The maximum instantaneous d-shell moment of crystals that contain selenium and a search for a set value

We look for a crystal among 14 crystals that contain selenium with a maximum instantaneous d-shell moment of 1.39 μB. A result within 0.10 μB counts. Each candidate is calculated on its own with PBEsol+DMFT in w2dynamics. Before these calculations, the structures had been relaxed with a different method, r2SCAN+rVV10. DMFT describes the paramagnet at 600 K. Below is the maximum lasting d-shell moment of each candidate. These numbers are from earlier calculations.

```
candidate	max. lasting moment of a d shell (μB)
Ti2TeSe2S (P3m1)	0.088
RuSe4 (C2/m)	0.043
TiPt2Te3Se3 (P3m1)	0.232
ZrCrSe4 (P2/m)	2.908
NiSe2 (CdI2 type)	0.073
NiSe2 (P6_3/mmc)	0.083
NiSe2 (Pa-3)	0.225
VSe2 (P6_3/mmc)	0.598
Pt2MoTe3Se3 (P3m1)	1.002
VMnSn2Se8 (P-1)	3.269
TiNbSe2S2 (P-3m1)	0.156
Ga2Fe2Se5 (P-3m1)	3.800
NiSe2 (Pbca)	0.229
ZrVSe4 (P2/m)	1.122
```

For crystals that contain selenium, earlier results show that the maximum lasting d-shell moment and the maximum instantaneous d-shell moment mostly rise together. So a larger maximum lasting d-shell moment points to a larger maximum instantaneous d-shell moment. I chose candidates with this in mind.

The search begins with TiPt2Te3Se3. Its maximum instantaneous d-shell moment is 1.52 μB. That value is too high. We move to a smaller maximum lasting d-shell moment and take RuSe4, whose maximum lasting d-shell moment is 0.043 μB. The result is 1.37 μB. It meets the target within the tolerance. The search needed two runs to find this crystal.